Screening of crystals with the fluorite structure for a target electron mean free path at 300 K

Target: an electron mean free path at 300 K of 8.20 nm, within 0.20 nm, among 10 crystals with the fluorite structure. Each candidate is calculated in turn with r2SCAN in the unnamed plane-wave code. Earlier calculations give the following values of Fermi velocity for the candidates.

| candidate | mean Fermi velocity (×10⁵ m/s) |
|---|---|
| LaH2 | 5.3 |
| LuH2 | 7.7 |
| CoSi2 | 7.9 |
| MoH2 | 5.9 |
| ScH2 | 5.9 |
| ZnIn2 | 13.5 |
| NbH2 | 5.7 |
| NiSi2 | 6.6 |
| IrSn2 | 8.1 |
| VH2 | 3.5 |

Previous results for crystals with the fluorite structure indicate that a higher Fermi velocity mostly comes with a longer electron mean free path at 300 K. Candidates were chosen with this in mind.

First candidate: NiSi2. Result: 14.27 nm.

The value lies above the target. A lower Fermi velocity is therefore sought, and VH2, at 3.5 ×10⁵ m/s, gives 5.07 nm.

Linear estimate: a Fermi velocity of about 4.6 ×10⁵ m/s. Nearest remaining candidate: LaH2, at 5.3 ×10⁵ m/s. Result: 8.10 nm.

This crystal meets the target. The search was completed in three runs.